This report tracks a search: we vary the biaxial strain in the (0001) plane for AlBP2 (P3m1) until its mean nearest-neighbour distance reaches 2.0979 Å within 0.0010 Å, calculating with PET-OMat-S in UPET. At present the workflow accepts just the settings -2, -1, 0, +1 and +2 %.

The first result is 2.1060 Å, at 0 %.
The current value is too high, and stretching a crystal usually moves its atoms apart. The next run therefore uses -1 % and returns 2.1003 Å.
The last step goes the right way but not far enough, so we continue to -2 %. It gives 2.0950 Å.
The results for the neighbouring settings -2 % and -1 % straddle 2.0979 Å, and neither is close enough. The search settles on -1 %, the closer of the two, with 2.1003 Å. A linear fit between them reaches the target at about -1.5 %.